We look for the thickness of a film with (110) faces that brings the mean nearest-neighbour distance of ZnO (zinc blende) to 1.9413 Å, allowing a deviation of 0.0020 Å. The runs are PBE calculations carried out in the unnamed plane-wave code. Calculations are available only at 4.9, 6.5, 8.2 and 9.8 Å, so the answer has to be chosen from among these settings.

At 4.9 Å, the first run gives a value of 1.9071 Å. We started at one end of the available settings, and the value there is too low. Only the settings on the opposite side can help, so the next run uses 6.5 Å and yields 1.9230 Å. Since the last step helped without reaching the target, we continue in the same direction to 8.2 Å. The result is 1.9414 Å. With this result inside the tolerance, the search is finished.